The search covered 13 films that contain yttrium, and the aim was an ionisation energy of 6.470 eV, within 0.200 eV. The ionisation energy was obtained for each candidate in turn with PBE in Quantum ESPRESSO 7.5. All structures used here had first been relaxed with PBEsol. Values of the band gap, known for each candidate from earlier work, are given in the table below.

```
candidate          crystal structure                    film  band gap (eV)
YSc2N3(010)                     Immm                   4.6 Å            0.5
YGa3O6(0001)                       –   9 Å, Y at the surface            1.3
YIn3O6(0001)                       –  10 Å, Y at the surface            1.9
LiYS2(11-20)                    R-3m                   7.7 Å            2.2
YAlN2(11-20)                    P3m1                   6.9 Å            1.6
Y2SeC(11-20)                    R-3m                   7.4 Å            0.8
LaYO3(11-20)                    P3m1                   3.8 Å            2.9
Y3Al3Se2O7(11-20)                  –  8 Å, Se at the surface            2.6
Y3Al3S2O7(11-20)                   –   8 Å, S at the surface            3.2
YScAlN3(11-20)                  P3m1                   9.5 Å            1.0
Y2O3(11-20)                    P-3m1                   5.5 Å            2.1
CaYAsS(110)                   P4/mmm                  11.4 Å            0.3
YSc4N5(100)                     C2/m                   9.3 Å            0.6
```

Earlier results for films that contain yttrium had shown that those with a larger band gap mostly had a higher ionisation energy, and this guided the choice.

Starting with Y2SeC(11-20), the calculation gave 3.311 eV. Since the result was too low, the search moved to LaYO3(11-20), a crystal with a larger band gap of 2.9 eV. Its value was 4.369 eV. The value lay below the target. The next candidate therefore had a larger band gap: Y3Al3S2O7(11-20), with 3.2 eV, which gave 7.402 eV. After three runs, the search was brought to a close with no crystal found. The results gathered up to that point, read according to the guiding rule, placed the band gap of the sought crystal between 2.9 eV and 3.2 eV. No remaining candidate had a value in that interval, and the closest result had been 7.402 eV for Y3Al3S2O7(11-20).